Tuning the lattice parameter a of BaSnS2 (P2_1/c) by share of Sn replaced by Pb

The aim is to find the share of Sn replaced by Pb at which BaSnS2 (P2_1/c) has a lattice parameter a of 6.247 Å, within 0.007 Å. Method: r2SCAN in VASP. Runs are possible only at the following settings: 0, 25, 50, 75 and 100 %.

First run: 0 %, result 6.142 Å. Starting at the extreme setting left a value that is too low. Every remaining setting lies on one side. The next run uses 50 % and gives 6.192 Å. The direction holds, so the next run continues to 75 %. It gives 6.233 Å. The last step went the right way but not far enough. At 100 %, further on, the result is 6.266 Å. No setting meets the target. 75 % and 100 % are neighbours, and the target lies between their results, but neither is within the tolerance. The closest is 75 %, with 6.233 Å. A straight line between the two results reaches 6.247 Å at about 86 %.